**NiSi (Pnma): setting the formation energy by adjusting the share of Ni replaced by Pt**

You wanted to know what share of Ni replaced by Pt brings the formation energy of NiSi (Pnma) to -0.74 eV/atom, give or take 0.01 eV/atom. I ran PBEsol calculations in the unnamed code to find out. The calculations can only be run at 0, 25, 50, 75 and 100 %.

To begin with I did a run at 0 % and got -0.59 eV/atom. The first run used a setting at one end of the range, and its result was too high. That leaves only the settings on one side, so I tried 25 % next, which gave -0.62 eV/atom. Still short of the target, though heading the right way, so I pushed on to 75 % and got -0.70 eV/atom. The last step helped but fell short, so the next run went further, to 100 %. The result was -0.73 eV/atom. That falls within the tolerance, so no further runs were needed.

Below is a summary of each run mentioned above, kept in the order I ran them.

```
share replaced (%)  formation energy (eV/atom)
0                                        -0.59
25                                       -0.62
75                                       -0.70
100                                      -0.73
```